## A search over pressure for the wanted density of V2Cu3Ir3 (P-4m2)

Here is the question. At which pressure does the density of V2Cu3Ir3 (P-4m2) reach 14.654 g/cm³, within 0.050 g/cm³? We answer it with PBEsol calculations in VASP 6.6.1. Nothing between the listed points is computed. The available settings are 0, 5, 10, 15 and 20 GPa.

At 0 GPa, the first run gives 14.119 g/cm³.

The value came out too low. What we know is that pressure raises the density. So 5 GPa is the sensible next step. It gives 14.388 g/cm³.

From a straight line through the last two runs, the target sits at roughly 9.9 GPa. Running at 10 GPa, the closest option, gives 14.649 g/cm³.

This is close enough to 14.654 g/cm³. We are done, after three runs.